Which of 12 crystals of two elements has a band gap of 1.520 eV, within 0.300 eV? The band gap is calculated for one candidate at a time with HSE06@PBE in GPAW 26.7.0. All calculations start from structures previously relaxed with PBEsol. Each candidate's mean atomic mass is available in advance, as listed here.

```
candidate  structure  mean atomic mass (u)
AlH3            R-3c                  7.50
SiO2          P6_222                 20.03
SiGe5           Imm2                 65.21
BN          wurtzite                 12.41
LiBr       rock salt                 43.42
SiO2        P4_2/mnm                 20.03
BeS2            Cccm                 24.38
SiSn            C2/m                 73.40
ZnS        NiAs type                 48.72
SiO2            Ama2                 20.03
RbCl       CsCl type                 60.46
SnS2           Fd-3m                 60.94
```

Among crystals of two elements, a higher mean atomic mass mostly goes with a smaller band gap, according to earlier results. The search uses this.

The search starts with BN, which gives 6.588 eV. The value is above the target, so ZnS comes next. Its mean atomic mass, 48.72 u, is higher, and its result is 1.355 eV. It matches the target of 1.520 eV. Search complete after two runs.